The task is to find the biaxial strain in the (001) plane at which the volume per atom of ZrHfO4 (Pmmn) reaches 11.85 Å³, within 0.03 Å³. Calculations with MACE-MPA-0 in MACE answer it. The search is limited to -1.6, -0.8, 0, +0.8 and +1.6 %. Runs cannot be made at any other setting.

The search starts at −0.8 %. The result is 11.38 Å³. The value so far is too low. It is known that stretching a crystal usually gives it more volume. The next setting is therefore +0.8 %. It gives 11.67 Å³. A straight line through the last two runs reaches the target at about +1.79 %. The nearest available setting is +1.6 %. It gives 11.83 Å³. This lies within the tolerance. The search took three runs.